Our task is to find, among 10 crystals of space group I-4, a crystal whose formation energy is -0.822 eV/atom, within 0.100 eV/atom. Each candidate is calculated in turn with SCAN, using VASP. Earlier calculations give the following values of volume per atom for the candidates.

```
candidate    volume per atom (Å³)
Y2AlGaN4                    12.98
AlPSe4                      26.50
AlGaCuAgTe4                 28.49
AlPO4                       15.28
BeSO4                       11.52
Ga2CdS4                     22.68
ZrHf2TiO8                   10.81
AlGaIn2N4                   12.98
AlPS4                       22.52
BaSrZrSnO6                  14.03
```

We let earlier results for crystals of space group I-4 guide the choice. In those, a larger volume per atom mostly came with a higher formation energy.

First we calculate AlPSe4 and find -0.464 eV/atom. This is too high, so we turn to a crystal with a smaller volume per atom: AlPS4, whose volume per atom is 22.52 Å³. It gives -0.724 eV/atom. The search is finished, since this crystal comes close enough to -0.822 eV/atom. It took two runs.